Which of 9 crystals that contain zirconium has a maximum zone-centre phonon frequency without LO shift of 814.1 cm⁻¹, within 10.0 cm⁻¹? Each candidate is calculated in turn. The calculations use SevenNet-l3i5 in SevenNet.

The table below gives the known mean atomic mass of each candidate.

| candidate | structure | mean atomic mass (u) |
|---|---|---|
| Zr2MoN3 | Immm | 53.40 |
| ZrCr2N3 | Immm | 39.54 |
| Zr2Hf2TiS10 | R-3m | 60.53 |
| SrZrHfPbO6 | Pm | 66.05 |
| ZrSiC2 | P3m1 | 35.83 |
| ZrTiS3O | Amm2 | 41.88 |
| Zr3Al3Ag2Pd | P-62m | 75.20 |
| Sr2ZrTiO6 | Amm2 | 41.03 |
| ZrHfO4 | P-4m2 | 55.62 |

Earlier results cover crystals that contain zirconium. In them, a lower maximum zone-centre phonon frequency without LO shift usually accompanies a higher mean atomic mass. That trend guides which candidate comes next.

The opening candidate is ZrCr2N3, with a result of 512.1 cm⁻¹. Too low. The next pick is ZrSiC2, whose mean atomic mass is lower, at 35.83 u. The result is 808.1 cm⁻¹. This crystal is the one sought. The search ends.